Which of 14 crystals of space group Pmc2_1 has a maximum zone-centre phonon frequency without LO shift of 695.7 cm⁻¹, within 20.0 cm⁻¹? To find out, we calculate the maximum zone-centre phonon frequency without LO shift of one candidate after another with PBE in VASP 6.6.1.

Known values of the mean atomic mass for the candidates are collected in this table.

```
candidate  mean atomic mass (u)
GaAlN2                     31.2
Pd2SiGe                    78.4
GaAlSb2                    85.1
LiTeH                      45.2
YGaN2                      46.7
GaInSb2                   107.0
NbAl3Pt2                   94.0
InAlN2                     42.5
ZnCdSe2                    83.9
Ru2AsP                     77.0
Mo2AsP                     74.4
Pt2SiGe                   122.7
GaNi2As                    65.5
TiPtSiGe                   85.9
```

Earlier results for crystals of space group Pmc2_1 show that those with a higher mean atomic mass mostly have a lower maximum zone-centre phonon frequency without LO shift. This guides the choice of the next candidate. Starting with GaNi2As, we obtain a maximum zone-centre phonon frequency without LO shift of 267.0 cm⁻¹. Since the value is too low, the next candidate is InAlN2, with a lower mean atomic mass of 42.5 u. Its result is 693.1 cm⁻¹. It matches the target of 695.7 cm⁻¹ within the tolerance, and the search stops after two runs.